This section searches 14 crystals that contain europium for one with an elastic constant C44 of 19.8 GPa, within 1.0 GPa, calculating one candidate at a time with SevenNet-0 in SevenNet. From earlier calculations, the formation energy of every candidate is already known, as listed below.

```
candidate            formation energy (eV/atom)
EuSnAsN (P3m1)                            -0.07
EuPbTe2 (R-3m)                            -1.06
EuZrS2F2 (P4mm)                           -2.54
Eu3GaO (Pm-3m)                            -1.37
EuZn2AsP (P3m1)                           -0.73
Ca2Eu2As2O (I4/mmm)                       -1.76
SrEuSe2 (P4/mmm)                          -2.07
EuNb2O6 (P4/mmm)                          -2.78
Eu2TeSe (R-3m)                            -1.87
Eu2SeO (R-3m)                             -2.28
Sr3EuSi8 (R32)                            -0.39
EuFe2AsP (I4mm)                           -0.80
EuAlGa3 (I4mm)                            -0.43
SrEuNF (R3m)                              -1.95
```

For crystals that contain europium, earlier results point to a trend: a higher formation energy mostly comes with a lower elastic constant C44. The choice of candidates follows it. A first calculation, for SrEuNF, yields an elastic constant C44 of 27.0 GPa. Since the result is too high, the next candidate has a higher formation energy. Eu3GaO, with -1.37 eV/atom, gives 22.9 GPa. For EuFe2AsP, chosen for its higher formation energy of -0.80 eV/atom after a result that was too high, the calculation gives 20.2 GPa. Since the result falls within the tolerance of the target, this crystal is the answer and the search ends.